Screening films that contain fluorine for a target electron affinity

This search goes through 11 films that contain fluorine to find one with an electron affinity of 5.32 eV within 0.20 eV. The calculations use LDA in SIESTA, one crystal at a time. Structural relaxation had been done separately, with PBEsol, prior to the calculations reported here.

The following table lists the band gap of each candidate, taken from earlier calculations.

| candidate | crystal structure | film | band gap (eV) |
|---|---|---|---|
| Ge3F(111) | – | 10 Å, H-capped, F at the surface | 0.2 |
| MgF2(110) | – | 10 Å, F at the surface | 5.7 |
| Mg3ClF5(110) | – | 10 Å, Cl at the surface | 2.5 |
| CsKSiF6(110) | F-43m | 9.1 Å | 6.8 |
| CsHF2(100) | I4/mcm | 15.3 Å | 6.4 |
| CaF2(010) | Pnma | 7.1 Å | 7.0 |
| Mg3HF5(110) | – | 10 Å, H at the surface | 3.3 |
| KF(001) | rock salt | 10.6 Å | 5.8 |
| InF3(11-20) | R-3c | 13.5 Å | 2.5 |
| Li2ZrF6(10-10) | P-31m | 17.2 Å | 6.7 |
| Mg3BrF5(110) | – | 10 Å, Br at the surface | 0.9 |

Among films that contain fluorine, a larger band gap has mostly gone together with a smaller electron affinity in earlier results. The search uses this as a guide.

1. The first candidate is CsKSiF6(110), and its electron affinity comes out as 1.30 eV.
2. This is too low, so a crystal with a smaller band gap is next: Mg3ClF5(110), whose band gap is 2.5 eV. It gives 4.05 eV.
3. Following a straight line through the last two results, the target should lie near a band gap of 0.5 eV. The closest remaining candidate, Ge3F(111) at 0.2 eV, gives 7.04 eV.
4. From a linear estimate through the last two results, the target lies near a band gap of 1.5 eV. The closest remaining candidate is Mg3BrF5(110), at 0.9 eV, which gives 4.12 eV.

The search was stopped after four runs. Its rule, together with the values obtained, points to a band gap somewhere between 0.2 eV and 0.9 eV, and no untried candidate lies there. The closest result was the one for Mg3BrF5(110), which gave 4.12 eV.